Looking for a target maximum zone-centre phonon frequency without LO shift among crystals of space group P-6m2 that contain carbon

Take 8 crystals of space group P-6m2 that contain carbon. We're looking for a maximum zone-centre phonon frequency without LO shift of 656 cm⁻¹, to within 5 cm⁻¹. We compute one candidate at a time, with PET-OMat-S in UPET. First, the volume per atom of each candidate. These come from earlier calculations.

```
candidate  volume per atom (Å³)
VIn2CS                    19.33
Zr5C2N3                   12.89
Na6TeC                    26.00
Hf6AlSiC4                 15.03
TiW2CN2                   10.26
Ti4ZnPbC2                 14.88
ZrTi6CrC4                 12.99
KAgMo2C2                  15.53
```

We look at earlier results for crystals of space group P-6m2 that contain carbon. Those with a larger volume per atom mostly show a lower maximum zone-centre phonon frequency without LO shift. So we choose with that in mind.

Start with Ti4ZnPbC2. It comes out at 621 cm⁻¹. Below target. Next is ZrTi6CrC4, whose volume per atom is smaller, at 12.99 Å³. We get 658 cm⁻¹. That matches 656 cm⁻¹. This is the one. It took two runs.